The aim is to find the share of In replaced by Ga at which In2AsN (Pmn2_1) has a lattice parameter a of 3.74 Å to within 0.01 Å, using PBE in VASP 6.6.1. Calculations can only be run at the following settings: 0, 25, 50, 75 and 100 %.

The first run, at 50 %, gives 3.71 Å. The value is below the target. With only one point the direction is unclear, so a second run at 75 % was made, giving 3.69 Å. The result moved away from the target, so the next run is at 25 %, in the opposite direction, giving 3.74 Å. That meets the tolerance, and the search finishes after three runs.